The aim is a shortest interatomic distance of 2.083 Å (tolerance 0.003 Å) for TiN (rock salt), to be reached by varying the pressure. Calculations use r2SCAN in the unnamed code. Calculations are available only at -2, -1, 0, 0.9, 2.1, 4.5, 9, 15, 22.5 and 30 GPa.

The first run, at 0 GPa, gives 2.117 Å. The value obtained so far is too high. It is known that pressure usually brings the atoms closer together, so the search moves to 2.1 GPa and obtains 2.111 Å.

A straight line through the last two runs reaches the target at about 11.90 GPa. The nearest available setting, 9 GPa, gives 2.096 Å. Drawing a straight line through the last two results points to about 14.98 GPa. The run at 15 GPa, closest to this, gives 2.084 Å. The search is complete after four runs, since this value matches the target within the tolerance.